## Selecting among crystals that contain phosphorus by effective electron mass

There are 10 crystals that contain phosphorus to choose from. The aim is an effective electron mass of 0.368 mₑ, within 0.020 mₑ. Candidates are calculated one after the other with TPSS in VASP. The geometries come from an earlier relaxation with PBEsol, a separate method. The following table lists the band gap of the candidates. Each value is taken from earlier calculations.

| candidate | band gap (eV) |
|---|---|
| AlGaSbP (Pmm2) | 0.4 |
| GaB3P4 (P-43m) | 0.4 |
| AlInP2 (P3m1) | 1.6 |
| Al2GaIn2P5 (Cm) | 1.3 |
| YPO4 (P6_222) | 5.9 |
| K5PS4Cl2 (Amm2) | 3.1 |
| LuPO4 (P6_222) | 5.6 |
| GaB3P2N2 (P3m1) | 0.6 |
| Al3As2P (P3m1) | 1.4 |
| Al4As3P (Pmm2) | 1.4 |

Earlier results for crystals that contain phosphorus show a pattern. Those with a larger band gap mostly have a larger effective electron mass. This guides our choice among them. We start with GaB3P4. The calculation gives 0.238 mₑ. This result is too low. A crystal with a larger band gap is tried next. That is Al2GaIn2P5, with a band gap of 1.3 eV. It gives 0.151 mₑ. The result for Al2GaIn2P5 moved away from the target. This goes against the rule of thumb. So the band gap is not all that counts. The search goes on. Since the result is too low, the next candidate has a larger band gap. It is K5PS4Cl2, whose band gap is 3.1 eV. The calculation gives 1.396 mₑ. A linear estimate from the last two results points to a band gap of about 1.6 eV. The closest remaining candidate is AlInP2, with 1.6 eV. Its result is 0.356 mₑ. The result lies within the tolerance. So this is the crystal sought.